The aim here is to find the pressure at which RbPbI2Br (P4/mmm) has a band gap of 0.85 eV, give or take 0.04 eV. Each run uses PBEsol in GPAW. For this, the options are 0, 1, 2 and 3 GPa, with nothing outside that list.

Run one is at 0 GPa and comes out at 1.12 eV. Run one used an extreme setting, and its value was too high. That leaves settings on one side only, and 2 GPa comes next, giving 0.75 eV. Drawing a straight line through the last two results puts the target near 1.5 GPa. We run the nearest available setting, 1 GPa, and get 0.93 eV. None of the available settings works. Results for 1 GPa and 2 GPa lie on either side of 0.85 eV, and there is no setting in between. Of the two, 1 GPa is closer at 0.93 eV, and a straight-line estimate reaches 0.85 eV at about 1.4 GPa.